Among 9 crystals with the bcc structure, a crystal with a bulk modulus of 246 GPa within 10 GPa is sought. The bulk modulus is calculated for one candidate at a time, with LDA in CP2K 2026.2. Values of mean nearest-neighbour distance from earlier calculations are available for all candidates. They are given below.

```
candidate  mean nearest-neighbour distance (Å)
Sb                                       3.233
As                                       2.852
Fe                                       2.398
Na                                       3.563
Cr                                       2.413
Bi                                       3.381
V                                        2.535
K                                        4.434
Mo                                       2.697
```

A trend is known from earlier results for crystals with the bcc structure: a larger mean nearest-neighbour distance mostly goes with a lower bulk modulus. It is applied here to guide the choice.

The search starts with Na, which gives 9 GPa. With the result too low, Fe is calculated next, as its mean nearest-neighbour distance of 2.398 Å is smaller. The value obtained is 244 GPa. The crystal sought is thereby found, and no further candidates are examined.